Screening crystals that contain germanium for minimum direct gap

Among 10 crystals that contain germanium, one with a minimum direct gap of 0.7 eV within 0.1 eV is sought. Candidates are calculated one after another using HSE06 in the unnamed plane-wave code. Before these calculations, the structures had been relaxed using rVV10. The following table gives the known mean atomic mass of every candidate.

| candidate | mean atomic mass (u) |
|---|---|
| ScGe2SbTe5 (P3m1) | 105.55 |
| GeSnO2 (Pmn2_1) | 55.83 |
| GeTe (R3m) | 100.11 |
| AlGe2SbTe5 (P3m1) | 103.56 |
| Sc4GeTe7 (P-3m1) | 95.47 |
| Ge4SnTe4S (R3m) | 95.17 |
| GeP (C2/m) | 51.80 |
| HgGe2Br6 (P-3m1) | 91.70 |
| GeSnO4 (P-3m1) | 42.56 |
| GeSnSb4Te8 (R-3m) | 121.37 |

For crystals that contain germanium, previous results show a smaller minimum direct gap in most cases where the mean atomic mass is higher. This relation directs the search.

Calculated first, HgGe2Br6 has a minimum direct gap of 2.6 eV. A result above the target calls for a crystal with a higher mean atomic mass. The next candidate, GeSnSb4Te8 (121.37 u), gives 0.5 eV. As the result falls short of the target, the next candidate has a lower mean atomic mass. This is ScGe2SbTe5, at 105.55 u, which gives 0.7 eV. With its result inside the tolerance, this crystal is the one sought, and no further candidates are examined.